**Searching among crystals of space group I4mm that contain palladium for a given elastic constant C13**

Our task is to find, among 11 crystals of space group I4mm that contain palladium, a crystal whose elastic constant C13 equals 152.77 GPa within 3.00 GPa. Calculations with PET-OMat-S in UPET 0.3.1 are carried out for one candidate at a time. The table below lists the formation energy of the candidates, as obtained in earlier calculations.

| candidate | formation energy (eV/atom) |
|---|---|
| HfPdBi | −0.318 |
| Fe2Co2Pd3 | −0.020 |
| CoNiPd | 0.025 |
| Cu2AuPdSn2 | −0.183 |
| Co3Ni2Pd2 | 0.036 |
| PdWSi | −0.015 |
| Ni4Pd3SiGe4 | −0.302 |
| CoPdRuSi6 | −0.335 |
| Fe2CoPd2 | −0.019 |
| YNbPd | −0.198 |
| CoNi2Pd2 | 0.030 |

For crystals of space group I4mm that contain palladium, earlier results indicate that the elastic constant C13 is mostly higher where the formation energy is higher. The choice of candidate is guided accordingly. For YNbPd, the first candidate, the elastic constant C13 is found to be 85.20 GPa. The value lies below the target, which points to a crystal with a higher formation energy. For Co3Ni2Pd2, with 0.036 eV/atom, the result is 151.30 GPa. This crystal is therefore the one sought, and the search ends here.